# Locating the strain along [001] under uniaxial stress at which YAlO3 (Imma) reaches a target band gap

The aim is to find the strain along [001] under uniaxial stress that brings the band gap of YAlO3 (Imma) to 4.269 eV, within 0.009 eV. We answer this with PBE in CP2K. The available settings are limited to -0.75, 0, +0.75 and +1.5 %.

At 0 %, the first calculation yields 4.395 eV. The result lies above the target, so we probe -0.75 % to see which way the value moves. This run gives 4.452 eV.

From a straight line through the two most recent runs, the target lies at roughly +1.66 %. At +1.5 %, the closest available setting, we find 4.270 eV. The search therefore ends after three runs, since the result falls within the tolerance.